We looked for the biaxial strain in the (110) plane that brings the density of BaTiO3 (P4mm) to 5.753 g/cm³, with a tolerance of 0.020 g/cm³, using MACE-MPA-0+D3(BJ) in MACE 0.3.16. Our choice was restricted to the settings we could actually run, which were -2, -1, 0, +1 and +2 %.

The run at 0 % comes out at 5.940 g/cm³. Our current value is too high. From physics we expect that stretching a crystal usually lowers its density. Following that, we chose +1 %, and it gave 5.851 g/cm³.

Following a straight line through the two latest points, the target should be at roughly +2.1 %. At +2 %, the closest setting available, we get 5.763 g/cm³. The result at +2 %, 5.763 g/cm³, is within the tolerance, so +2 % is our answer. The search took three runs.